This search looks for the strain along [11-20] under uniaxial stress that brings the density of SiGe2Sn (P3m1) to 5.081 g/cm³, to within 0.008 g/cm³, using LDA in GPAW. Runs are available at -3, -1.5, 0, +1.5 and +3 % and at no other settings.

A first calculation at 0 % yields 4.999 g/cm³.

It is known that stretching a crystal usually lowers its density. Since the value found so far is too low, the search shifts accordingly to -1.5 %, where the result is 5.041 g/cm³.

Fitting a straight line to the last two points puts the target near -2.9 %. At -3 %, the nearest setting available, the result is 5.084 g/cm³.

With that, the target of 5.081 g/cm³ is met within the tolerance, and three runs turned out to be enough.